Search over thickness of a film with (110) faces for the target mean nearest-neighbour distance of Al (fcc)

Runs with SevenNet-0 in SevenNet determine at which thickness of a film with (110) faces the mean nearest-neighbour distance of Al (fcc) equals 2.740 Å, within 0.003 Å. For this question, the workflow performs runs at 5.7, 8.5, 11.4 and 14.2 Å and at no intermediate setting.

At 8.5 Å, the first calculation yields 2.773 Å. Too high, and with only one run the right direction is unclear, so we probe 5.7 Å, which returns 2.742 Å. That is within the tolerance, which ends the search after two runs.